## Setting the maximum zone-centre phonon frequency without LO shift of CsClO4 (F-43m) through the choice of biaxial strain in the (111) plane

For CsClO4 (F-43m), which biaxial strain in the (111) plane brings the maximum zone-centre phonon frequency without LO shift to 1004.6 cm⁻¹, within 0.4 cm⁻¹? Each trial is a revPBE calculation in SIESTA. The available settings are 0, +1.2, +2.4 and +3.6 %. There are no runs at any other setting.

The first run is at 0 % and gives 995.9 cm⁻¹.

Too low at an extreme setting means the search can only move one way. The next run uses +2.4 % and returns 1001.5 cm⁻¹.

Draw a straight line through the last two points: it hits the target near +3.7 %. We take +3.6 %, the closest setting, and get 1004.3 cm⁻¹.

That is within the tolerance, so the search stops here.